Finding the biaxial strain in the (001) plane at which AgAu3Pd2 (C2/m) reaches a chosen volume per atom

This part asks at which biaxial strain in the (001) plane the volume per atom of AgAu3Pd2 (C2/m) comes to 16.12 Å³, with a tolerance of 0.01 Å³. To answer this, calculations were run with EAM in LAMMPS 22 Jul 2025. Only a fixed set of settings is available for the runs, namely -0.5, 0, +0.5 and +1 %.

The search starts at +1 %, where the result is 16.27 Å³.

At this stage the value is too high. Since stretching a crystal usually gives it more volume, the search moved to 0 %, and the calculation there gave 16.12 Å³.

This result is close enough to the target of 16.12 Å³, and the search stops after two runs.